The minimum direct gap of crystals that contain silicon and the choice of a crystal

The question is which of 9 crystals that contain silicon has a minimum direct gap of 1.07 eV, within 0.20 eV. The minimum direct gap is calculated with HSE06@PBE in GPAW, one candidate at a time. All structures used here had previously been relaxed with r2SCAN. The table gives the known mean atomic mass of each candidate.

```
candidate  structure  mean atomic mass (u)
Si3Ge5            Cm                    56
Si5Ge3Sn2         Cm                    60
Si3SnO8         P2/m                    28
ZrSi2GeO8      I-42m                    29
SiGe            Ama2                    50
BeSiN2          P3m1                    16
ZrSi7C8         P3m1                    24
SiGePbO6          P2                    45
Si2GeO6         C222                    25
```

Earlier results for crystals that contain silicon show that those with a higher mean atomic mass mostly have a smaller minimum direct gap. The choice of candidate follows this rule.

The first candidate is BeSiN2, with a minimum direct gap of 5.46 eV. Too high. Moving to a higher mean atomic mass, the next candidate is SiGePbO6 (45 u), which gives 3.37 eV. Since the result lies above the target, the next candidate should have a higher mean atomic mass. The choice is Si5Ge3Sn2 (60 u), giving 0.88 eV. The result meets the target of 1.07 eV within the tolerance, so this is the crystal sought.